We sought the share of Ga replaced by In at which the density of Al5Ga3Sb4As4 (Cm) reaches 4.41 g/cm³ within 0.01 g/cm³, using HSE06 calculations in the unnamed plane-wave code. Calculations are available only at the following settings: 0, 33.3, 66.7 and 100 %.

We began at 66.7 %, which yields 4.53 g/cm³. This is too high, and since the direction of change is not yet known, a second run was made at 100 %. It gives 4.58 g/cm³. The last step went in the wrong direction, so the next run was made on the other side, at 33.3 %. It gives 4.47 g/cm³. Since the last step was in the correct direction but insufficient, we continued to 0 %, which gives 4.41 g/cm³. This lies within the tolerance of the target value, and the search therefore stops here.

All of the calculations discussed in this section are listed below in the order of execution.

| share replaced (%) | density (g/cm³) |
|---|---|
| 66.7 | 4.53 |
| 100 | 4.58 |
| 33.3 | 4.47 |
| 0 | 4.41 |